This work finds, by LDA calculations with GPAW with local orbitals, the strain along [010] under uniaxial stress for which the minimum direct gap of Li5PS4Cl2 (Amm2) equals 2.51 eV to within 0.01 eV. Prior to these calculations, the geometries were relaxed using PBEsol. The accessible settings are limited to -4.5, -3, -1.5 and 0 %.

Initially, at 0 %, the value is 2.69 eV. Starting from the outermost setting produced a result that was too high. This leaves one side of the range, and -3 % is tried next, giving 2.57 eV. Next comes -4.5 %, the setting closest to the linear estimate of about -4.5 %. It gives 2.50 eV. This value is within the tolerance, and the search stops here after three runs.